We look for the biaxial strain in the (001) plane that brings the volume per atom of Ti3SiO8 (P2/m) to 9.647 Å³ within 0.020 Å³, using rigid-ion Morse in LAMMPS. The set of possible settings consists of -3.6, -2.4, -1.2 and 0 % and nothing in between.

At 0 %, the first calculation yields 9.914 Å³. The current result is too high. We use the fact that stretching a crystal usually gives it more volume and choose -1.2 % as the next setting. This run gives 9.778 Å³. The last two runs, joined by a straight line, reach the target near -2.4 %. The run at -2.4 %, the nearest setting, returns 9.644 Å³. The search ends at -2.4 %, where the value of 9.644 Å³ meets the target, after three runs.

The following table collects the runs in the sequence in which they are carried out.

```
strain (%)  volume per atom (Å³)
0                          9.914
-1.2                       9.778
-2.4                       9.644
```